We want the share of Se replaced by S that brings the lattice parameter a of Zn2TeSe (P3m1) to 4.0926 Å. A deviation of up to 0.0030 Å is accepted. The runs use Stillinger-Weber, in LAMMPS. The available settings are 0, 33.3, 66.7 and 100 %. No others can be run.

A first calculation at 66.7 % gives 4.1132 Å. That is too high. One run cannot show which way to go, so we try a second setting, at 0 %. It gives 4.1593 Å. On a straight line through the last two results, the target lies at about 97 %. At 100 %, the nearest available setting, we get 4.0932 Å. That is close enough to 4.0926 Å. The search stops after three runs.